The question is which share of Zn replaced by Be brings the density of ZnTe (zinc blende) to 5.15 g/cm³, within 0.04 g/cm³. It is answered by r2SCAN+D3(BJ)-ATM calculations carried out with the unnamed plane-wave code. Runs are available at 0, 25, 50, 75 and 100 % and at no intermediate or further settings.

The run at 75 % is the first and gives 5.27 g/cm³. Because the value is too high and one point does not give the direction, the next run is at 25 %. The result is 5.58 g/cm³. The straight line through the two most recent results crosses the target at about 94 %. At 100 %, the nearest setting available, the result is 5.09 g/cm³. Neither 75 % nor 100 % gives a result within the tolerance, although 5.15 g/cm³ lies between the two, and no setting lies between them. Of the two, 100 % is closer, with 5.09 g/cm³. A linear estimate puts the target at about 92 %.